### Screening crystals that contain indium by estimated Vickers hardness

We searched 13 crystals that contain indium for an estimated Vickers hardness of 6.34 GPa (tolerance 0.10 GPa), calculating one candidate after another with PET-MAD-S 1.6 in UPET.

The volume per atom of each candidate is already known from earlier calculations:

```json
[
  {"candidate": "In3As2P", "structure": "P3m1", "volume per atom (Å³)": 27.49},
  {"candidate": "Al3In3Sb2AsP3", "structure": "Amm2", "volume per atom (Å³)": 25.93},
  {"candidate": "Ga2InAs3", "structure": "I-4m2", "volume per atom (Å³)": 24.64},
  {"candidate": "Al3InSb2P2", "structure": "Pmm2", "volume per atom (Å³)": 25.92},
  {"candidate": "Al3InSbP3", "structure": "Pmm2", "volume per atom (Å³)": 23.84},
  {"candidate": "In2SbAs", "structure": "R3m", "volume per atom (Å³)": 31.59},
  {"candidate": "Ga2In2SbP3", "structure": "R3m", "volume per atom (Å³)": 24.93},
  {"candidate": "Ga4InAs4N", "structure": "R3m", "volume per atom (Å³)": 21.22},
  {"candidate": "AlInSbAs", "structure": "Pmm2", "volume per atom (Å³)": 28.69},
  {"candidate": "GaIn3Sb2P2", "structure": "Fmm2", "volume per atom (Å³)": 28.52},
  {"candidate": "In4SbAsP2", "structure": "Cm", "volume per atom (Å³)": 28.52},
  {"candidate": "AlInB2P4", "structure": "R3m", "volume per atom (Å³)": 16.96},
  {"candidate": "GaIn4As5", "structure": "I-4", "volume per atom (Å³)": 27.21}
]
```

Going by earlier results for crystals that contain indium, candidates with a larger volume per atom should mostly have a lower estimated Vickers hardness, so the choice is made on that basis. We began with In3As2P, which gives 3.87 GPa. Since the value falls short, we chose Ga4InAs4N, with a smaller volume per atom of 21.22 Å³, and obtained 6.31 GPa. At 6.31 GPa, Ga4InAs4N meets the target, and the search needed two runs.